For TiNi2RuSi8 (P2/m), I look for the pressure at which the lattice parameter a comes to 6.248 Å, within 0.007 Å, using PET-OMat-S in UPET. I can run the calculations at 0, 2, 4 and 6 GPa and at no other settings.

The first result, at 4 GPa, is 6.194 Å.

So far the value comes out too low. I choose 2 GPa next because pressure usually shortens the lattice parameters, and it gives 6.231 Å.

That is the right direction, but not yet far enough. At 0 GPa, further on, I get 6.268 Å.

Although 6.248 Å falls between the results for the neighbouring settings 0 GPa and 2 GPa, neither of them comes within the tolerance, so the search ends without a match. Of the two, 2 GPa comes closest with 6.231 Å, and interpolating linearly between them puts the target near 1.1 GPa.